**Adjusting biaxial strain in the (0001) plane to reach a set density for In4SbAs2P (R3m)**

The biaxial strain in the (0001) plane is sought at which In4SbAs2P (R3m) has a density of 5.377 g/cm³ (tolerance 0.008 g/cm³). Runs are done with GFN1-xTB in tblite. The available settings are limited to 0, +1, +2 and +3 %, and no runs are possible in between.

Starting at 0 %, the result is 5.432 g/cm³. Status: the value is too high. It is known that stretching a crystal usually lowers its density. Setting +2 % lies on the side this indicates, and its result is 5.318 g/cm³.

A straight line through the last two runs reaches the target at about +1.0 %. The nearest available setting, +1 %, gives 5.375 g/cm³. This is within tolerance of the target, and the search ends.

The following table records each of the runs above in the sequence in which they were made.

| strain (%) | density (g/cm³) |
|---|---|
| 0 | 5.432 |
| 2 | 5.318 |
| 1 | 5.375 |